## Adjusting pressure to reach a target phonon-limited hole mobility at 300 K in BeS (zinc blende)

A series of PBEsol calculations in Quantum ESPRESSO 7.5 was undertaken to establish the pressure at which the phonon-limited hole mobility at 300 K of BeS (zinc blende) lies within 4.00 cm²/(V s) of 210.15 cm²/(V s). The mobility also draws on other calculations: HSE06 bands from VASP, and GGA electron–phonon couplings from Quantum ESPRESSO. The available settings are limited to 0, 3, 6 and 9 GPa, and calculations at intermediate values are not possible.

The initial run was made at 0 GPa and produced 153.58 cm²/(V s). The starting setting was the most extreme one available. Its value fell short of the target. Settings on the far side do not exist, so the search moved the other way. With 3 GPa, the value is 184.12 cm²/(V s). On a straight-line estimate through the last two results, the target lies at about 5.6 GPa. The next run was therefore made at 6 GPa, the nearest possible setting, and gave 210.70 cm²/(V s). This value agrees with the target of 210.15 cm²/(V s) within the tolerance, and the search ends here.